The following runs, performed with MACE-MPA-0 in MACE, seek the pressure that brings the change in volume per atom of HfWMo2N4 (P3m1) to -2.07 %, with a tolerance of 0.10 %. Calculations are available only at the following settings: 2.5, 5, 7.5 and 10 GPa.

The search begins at 2.5 GPa, where the result is -0.72 %. At the extreme setting used first, the value was too high. This leaves only the settings on one side to be tried. The run at 7.5 GPa gives -2.05 %. With this result inside the tolerance, the search is complete after two runs.